Target: a minimum direct gap of 1.879 eV for GaAlAs2 (P3m1), within 0.030 eV. Calculations with PBEsol in GPAW search over thickness of a film with (11-20) faces. Only the settings 4, 8, 12 and 16 Å are available for runs.

A first calculation at 16 Å yields 1.199 eV. The first run used the extreme setting and gave a value that is too low, so only settings on one side remain. The next is 12 Å, which gives 1.373 eV. The last step went the right way but not far enough. At 8 Å, further on, the result is 1.636 eV. The step helped but fell short. A run further on, at 4 Å, yields 1.894 eV. This is within tolerance of the target, 1.879 eV, and the search ends after four runs.